## Locating the thickness of a film with (10-10) faces at which ZnTe (wurtzite) reaches a set minimum direct gap

For ZnTe (wurtzite), we look for the thickness of a film with (10-10) faces at which the minimum direct gap equals 2.20 eV to within 0.03 eV. Each run uses PBEsol in VASP 6.6.1. The available runs cover 3.7, 7.4, 11.1 and 14.8 Å and no other settings.

The search begins at 7.4 Å, which gives 1.76 eV. This is too low, and one run does not show which way to go. A second run at 3.7 Å gives 2.20 eV. With this, the target is met and the search is complete.